Among 11 crystals of three elements, the one with a minimum direct gap of 3.984 eV is to be found, to within 0.200 eV. The candidates are calculated one at a time in the unnamed plane-wave code with PBE0. For each candidate, the mean nearest-neighbour distance has been calculated before. The values are as follows.

| candidate | structure | mean nearest-neighbour distance (Å) |
|---|---|---|
| CaSnO3 | R-3 | 2.097 |
| InSbF6 | R-3 | 2.033 |
| AlGa3P4 | R3m | 2.365 |
| ZnGeSb2 | I-42d | 2.645 |
| Ga2In5As7 | R3m | 2.565 |
| CdGeP2 | I-42d | 2.392 |
| Sn5PbTe6 | C2/m | 3.168 |
| AlCuSe2 | I-42d | 2.412 |
| InPF6 | R-3 | 1.800 |
| InAsF6 | R-3 | 1.904 |
| CaPbO3 | R-3 | 2.169 |

In earlier results for crystals of three elements, crystals with a larger mean nearest-neighbour distance mostly showed a smaller minimum direct gap. Candidates are therefore picked with this trend in mind.

1. The first candidate is InSbF6, for which a minimum direct gap of 5.695 eV is obtained.
2. A larger mean nearest-neighbour distance should bring the value down, so AlGa3P4 is chosen, with 2.365 Å. Its result is 3.307 eV.
3. The next candidate is chosen with a straight line through the last two results, which meets the target at a mean nearest-neighbour distance of about 2.271 Å. This is closest to CaPbO3 (2.169 Å), which gives 3.908 eV.

With this crystal the target is reached, so no further candidates need to be calculated.